The target is an effective hole mass of 1.46 mₑ, with a tolerance of 0.05 mₑ. There are 11 crystals that contain aluminium to choose from. Each effective hole mass comes from an LDA calculation in SIESTA 5.4.2.

Each candidate has a known minimum direct gap from previous calculations. The table shows these values.

\begin{tabular}{lr}
\hline
candidate & minimum direct gap (eV) \\
\hline
AlGaCu2Te4 (I-4) & 0.8 \\
GaAlN2 (Cm) & 3.2 \\
ScAlGa2Se6 (R3) & 0.9 \\
Al3AgAs2Se2 (P-4m2) & 1.1 \\
LiAlS2 (I-42d) & 3.2 \\
Al2TeSe (P-6m2) & 1.1 \\
Al4GaAs5 (Imm2) & 1.5 \\
AlGa3O6 (R3) & 3.7 \\
Al2GaInO6 (P-3m1) & 2.9 \\
Al3SbAsP (P3m1) & 0.7 \\
AlIn2N3 (I-4m2) & 0.7 \\
\hline
\end{tabular}

Among crystals that contain aluminium, a larger minimum direct gap usually goes with a larger effective hole mass. The search uses this to pick the next candidate.

The search starts with Al2TeSe. The result is 0.29 mₑ. This lies below the target. Next is GaAlN2, whose minimum direct gap is larger, at 3.2 eV. Its result is 0.61 mₑ. The last result is too low. A larger minimum direct gap should help, so AlGa3O6 (3.7 eV) is calculated. It gives 1.46 mₑ. The result is within the tolerance of the target. This crystal is the answer, found after three runs.